The aim is to find, among 12 crystals of space group Imma, one with a Debye temperature of 239.1 K, to within 10.0 K. Candidates are calculated one after another with MACE-MPA-0, using MACE.

Earlier calculations give the following values of volume per atom for the candidates.

| candidate | volume per atom (Å³) |
|---|---|
| HfVMn | 15.2 |
| MgTiPtO4 | 12.1 |
| ZrVMn | 15.4 |
| TiVMn | 13.9 |
| ZrSnS4 | 24.3 |
| HfNbC2 | 11.9 |
| La2HfTiO7 | 13.7 |
| TiAlCu | 14.7 |
| Ca3GeS | 28.8 |
| CuAgO4 | 14.3 |
| NiIr | 13.0 |
| MnFe2Co | 11.6 |

To choose among the candidates, we use what earlier results show for crystals of space group Imma: a larger volume per atom mostly comes with a lower Debye temperature.

For ZrVMn, the first candidate, the result is 349.4 K. Since the value lies above the target, we take ZrSnS4, whose volume per atom is larger at 24.3 Å³. Its result is 277.5 K. Above the target. Next is Ca3GeS, with a volume per atom of 28.8 Å³, which is larger. The calculation gives 244.0 K. That matches the target 239.1 K within the tolerance, and the search ends after three runs.